Among 14 crystals of three elements, we looked for a crystal with a minimum direct gap of 2.68 eV, within 0.09 eV. Each candidate was calculated separately with RPBE in Elk. All structures used here had first been relaxed with PBE.

The table below gives the mean atomic mass of every candidate, which was known beforehand.

```
candidate                  mean atomic mass (u)
AlInS3 (P6_3/mmc)                          47.6
Ga2AsP (P-4m2)                             61.3
Sc2InN3 (Immm)                             41.1
BaTiO3 (cubic perovskite)                  46.6
Zn2SeS (P-4m2)                             60.4
Rb2TeCl6 (Fm-3m)                           56.8
ZrPbTe3 (P4mm)                            136.2
CaTiO3 (cubic perovskite)                  27.2
ZrHfSe4 (P-4m2)                            97.6
GaAlN2 (P-4m2)                             31.2
SrTiO3 (cubic perovskite)                  36.7
ZrHfO4 (P-4m2)                             55.6
ZrPbS3 (P4mm)                              78.9
HfSiC2 (R3m)                               57.6
```

Among crystals of three elements, earlier results indicated that the minimum direct gap was mostly smaller where the mean atomic mass was higher. The search was guided by this.

First, Zn2SeS was calculated, giving a minimum direct gap of 1.65 eV. The result was below the target, and we moved to a lower mean atomic mass with GaAlN2 (31.2 u), which gave 2.70 eV. That result matched 2.68 eV within the tolerance, so the search stopped after two runs.